Target: a mean nearest-neighbour distance of 2.1170 Å within 0.0200 Å. Candidates: 13 crystals that contain vanadium. Calculations: PET-OMAD-S, UPET, one at a time. The table gives the known mean atomic mass of each candidate.

```
candidate,structure,mean atomic mass (u)
VMoC2,P4/mmm,42.7
TaV2MoCN3,P3m1,54.1
TaVSe5,Pm,89.5
V3B2,P4/mbm,34.9
V3Rh12Sb,Im-3m,94.3
Zr3Ti2VC6,C2/m,41.0
Ta2VC3,P-3m1,74.8
Ti2VCN2,P-3m1,31.1
TiVCN,P4/mmm,31.2
TiVGe2,Pmm2,61.0
ZrHfV2Re2,Imm2,124.0
V2PC,P6_3/mmc,36.2
Ta3V2WC6,P-6,75.1
```

In earlier results for crystals that contain vanadium, the mean nearest-neighbour distance is mostly larger where the mean atomic mass is higher. This is used to select among the candidates. Run 1, TiVCN: 2.0661 Å. Since the last result is too low, the next candidate has a higher mean atomic mass: V2PC, at 36.2 u, giving 2.1366 Å. The target is 2.1170 Å, and this crystal meets it. Total: two runs.